### Finding the isotropic strain that gives Ca2Si (Fm-3m) a chosen shortest interatomic distance

We want to find the isotropic strain at which Ca2Si (Fm-3m) has a shortest interatomic distance of 3.230 Å, within 0.009 Å. To find it, we use calculations with r2SCAN, carried out in the unnamed plane-wave code. Calculations are available only at the following settings: -1.98, -0.73, 0, +2.07, +2.46 and +4.1 %.

At +2.07 %, the first calculation gives 3.165 Å. The value so far is too low. Since stretching the lattice lengthens the bonds, the next setting should lie on the side this indicates, so we try +2.46 %. It gives 3.177 Å. From a straight line through the two most recent results, the target lies at about +4.18 %. So the next run is at +4.1 %, the nearest available setting. It gives 3.227 Å. The result lies within the tolerance, so no further runs are needed.